One by one, 12 crystals of space group Cmmm can be calculated with LDA in VASP 6.6.1. The question is which of them has a maximum zone-centre phonon frequency without LO shift of 187 cm⁻¹, within 30 cm⁻¹.

The table shows the volume per atom for every candidate, taken from earlier calculations.

\begin{tabular}{lr}
\hline
candidate & volume per atom (Å³) \\
\hline
TiRe & 14.49 \\
HfSiO4 & 9.91 \\
TaSi & 15.18 \\
TiTa & 16.53 \\
TiSiO4 & 8.92 \\
TiW & 15.27 \\
HfSnO4 & 12.05 \\
Mg6ZnCdS8 & 17.03 \\
SiCO4 & 7.02 \\
Sc3GaN4 & 10.54 \\
Mg6ZnCdO8 & 9.63 \\
ZrSiO4 & 10.11 \\
\hline
\end{tabular}

Among crystals of space group Cmmm, a larger volume per atom has mostly gone with a lower maximum zone-centre phonon frequency without LO shift in earlier results, and the search uses this to pick candidates. The first candidate is TiSiO4, with a maximum zone-centre phonon frequency without LO shift of 868 cm⁻¹. That is too high, so the next candidate should have a larger volume per atom: TiTa, at 16.53 Å³. It gives 167 cm⁻¹. This is the crystal the search was looking for, found after two runs.